This section records a search among 13 crystals of two elements for one with a maximum lasting d-shell moment of 0.124 μB, with a tolerance of 0.020 μB. Candidates are calculated one after another with PBEsol+DMFT using w2dynamics. The geometries were taken from an earlier relaxation with r2SCAN. The DMFT results are for the paramagnetic state at 600 K.

Previous calculations give the maximum instantaneous d-shell moment for each of the candidates. These values are set out in the table that follows.

| candidate | structure | max. instantaneous moment of a d shell (μB) |
|---|---|---|
| AuPd2 | fluorite | 0.7 |
| Ni3Ru | Cu3Au type | 1.6 |
| PtRu | P4/mmm | 1.6 |
| VS | I4_1md | 1.9 |
| Mn2Ga | I4/mmm | 2.1 |
| VGa | Cmcm | 2.0 |
| Ta5V | Cmmm | 1.9 |
| TiB | I4_1/amd | 1.6 |
| FeSi | P2_13 | 1.6 |
| Pd3Pt | P-6m2 | 0.7 |
| CrP | NiAs type | 1.9 |
| MoO2 | rutile | 2.1 |
| Nb2S5 | C2/c | 1.6 |

Among crystals of two elements, a larger maximum instantaneous d-shell moment has mostly gone with a larger maximum lasting d-shell moment in earlier results, and the choice of candidates is guided by this.

The search starts with MoO2, which gives 1.637 μB. Too high, so the search moves to a smaller maximum instantaneous d-shell moment. AuPd2, at 0.7 μB, yields 0.110 μB. The crystal sought has therefore been found, after two runs.